## Setting the Young's modulus of Ca3AsBr3 (Pm-3m) by adjusting the share of Ca replaced by Sr

This section determines the share of Ca replaced by Sr for which Ca3AsBr3 (Pm-3m) attains a Young's modulus of 54.0 GPa, to within 0.6 GPa, using r2SCAN calculations in GPAW. It should be kept in mind that the runs are restricted to the settings 0, 33.3, 66.7 and 100 %.

The search begins at 0 %, where the result is 62.8 GPa.

The search began at one of the two extreme settings, and the value obtained there was too high. This leaves only the settings on a single side as options, and 66.7 % was run next. It gave 54.3 GPa. This result lies close enough to the target, so no further runs are needed.